The aim is to find the biaxial strain in the (110) plane at which the volume per atom of Au (fcc) comes to 17.844 Å³, within 0.020 Å³, using PBE calculations in ABINIT 10.8.3. The accessible settings are limited to -2.4, -1.2, 0, +1.2 and +2.4 %, and no intermediate values can be run.

The first run, at 0 %, gives 18.007 Å³.

At this stage the value is too high. Given that stretching a crystal usually gives it more volume, -2.4 % is the setting to try next, and it gives 17.849 Å³. The search is complete, since this value is within the tolerance.